### Identifying a crystal with the required shear modulus from among crystals with the rock-salt structure

This memo sets out a search among 9 crystals with the rock-salt structure for a shear modulus of 136.72 GPa within 5.00 GPa, calculating one candidate at a time with optPBE-vdW in VASP.

For each candidate, the volume per atom from previous calculations is tabulated below.

| candidate | volume per atom (Å³) |
|---|---|
| SrO | 17.637 |
| CO | 8.067 |
| MgO | 9.560 |
| VN | 8.819 |
| CdO | 13.743 |
| BaO | 21.660 |
| CaO | 14.153 |
| BeO | 6.127 |
| TiN | 9.669 |

Among crystals with the rock-salt structure, a larger volume per atom has generally gone with a lower shear modulus in earlier results, and the search is steered accordingly.

The first calculation, for MgO, yields 124.53 GPa. The value falls short of the target. We therefore moved to CO, whose volume per atom is smaller at 8.067 Å³, and obtained 114.59 GPa. Contrary to the rule of thumb, CO took the value further from the target, which shows that more than the volume per atom is involved. Next comes BeO, chosen for its smaller volume per atom of 6.127 Å³ because the last result was too low, and it yields 134.66 GPa. This crystal meets the requirement, and no further candidates need checking.